### Finding the strain along [111] under uniaxial stress that gives CdTe (zinc blende) a chosen volume per atom

For CdTe (zinc blende), the question is at which strain along [111] under uniaxial stress the volume per atom reaches 35.0 Å³, within 0.1 Å³. Calculations with PET-MAD-S 1.6 in UPET answer it one run at a time. Only the following settings can be computed: -4.5, -3, -1.5 and 0 %.

At 0 %, the starting point, the result is 35.2 Å³.

With the current result too high, physics offers a clear hint: stretching a crystal usually gives it more volume. Following that hint, the search moves to -1.5 %, which gives 35.0 Å³. This is close enough to the target of 35.0 Å³, so the search stops after two runs.